We want to find the biaxial strain in the (010) plane at which Al5In3Sb4As2P2 (Cm) has a minimum direct gap of 0.459 eV, to within 0.010 eV. The calculations use PBEsol in VASP. Calculations can be done at -0.8, 0, +0.8 and +1.6 % and at no other settings.

The first run, at +0.8 %, gives 0.385 eV. This lies below the target. To see which way the value moves, we run at +1.6 % as well and get 0.286 eV. The last two runs, joined by a straight line, point to roughly +0.20 %. We take 0 %, the nearest option, which gives 0.455 eV. This lands close enough to 0.459 eV, and we stop.